Search over biaxial strain in the (0001) plane for the wanted mean nearest-neighbour distance of KLiNb2O6 (R3)

The question for KLiNb2O6 (R3) is at which biaxial strain in the (0001) plane its mean nearest-neighbour distance reaches 1.9982 Å, within 0.0008 Å. We are answering it with MACE-MPA-0 calculations in MACE. Runs are only possible at -3, -2, -1 and 0 %.

The first run, at 0 %, gives 2.0040 Å. So far the result is too high. Since stretching a crystal usually moves its atoms apart, we moved to −1 % next, and that gave 1.9986 Å. This meets the target of 1.9982 Å within the tolerance, and the search is finished.